# The transverse strain of Zr2HfTiO8 (I-42m) as a function of strain along [001] under uniaxial stress: locating a target value

This protocol describes a search for the strain along [001] under uniaxial stress at which the transverse strain of Zr2HfTiO8 (I-42m) equals 0.244 % within 0.030 %. All runs use PET-OMat-S in UPET 0.3.1. The runs can only be carried out at the following settings: -1.5, -0.75, +0.75 and +1.5 %.

At +0.75 %, the first calculation gives -0.129 %. Known from physics: a crystal that is stretched in one direction usually shrinks across it. With the current value too low, the search moves to -1.5 % and obtains 0.262 %. The target is reached within the tolerance after two runs, and the search is complete.